## A target minimum direct gap among crystals of two elements

Question: which of 12 crystals of two elements has a minimum direct gap of 3.43 eV, within 0.10 eV? The minimum direct gap is calculated with HSE06+D3(BJ) in VASP 6.6.1, one candidate at a time. The crystal structures were relaxed beforehand with r2SCAN+D3(BJ). For all candidates, the mean atomic mass is already available:

| candidate | mean atomic mass (u) |
|---|---|
| Tl2O (R-3m) | 141.6 |
| BeTe (R-3m) | 68.3 |
| ZnTe (R-3m) | 96.5 |
| InTe (R-3m) | 121.2 |
| GaTe (R3m) | 98.7 |
| InS (P6_3/mmc) | 73.4 |
| InTe (P-6m2) | 121.2 |
| SeO2 (Aea2) | 37.0 |
| SnSe2 (CdI2 type) | 92.2 |
| RuO4 (C2/c) | 33.0 |
| SiSe2 (Ibam) | 62.0 |
| BeSe (wurtzite) | 44.0 |

The choice uses a trend from earlier results for crystals of two elements: where the mean atomic mass is higher, the minimum direct gap is mostly smaller.

Starting with ZnTe, the calculation gives 1.70 eV. To raise the result, the next crystal has a lower mean atomic mass: BeSe, 44.0 u, giving 5.05 eV. Linear estimate from the last two results: mean atomic mass about 69.4 u. The nearest remaining candidate, BeTe at 68.3 u, gives 3.51 eV. This is the crystal sought, and the search stops here after three runs.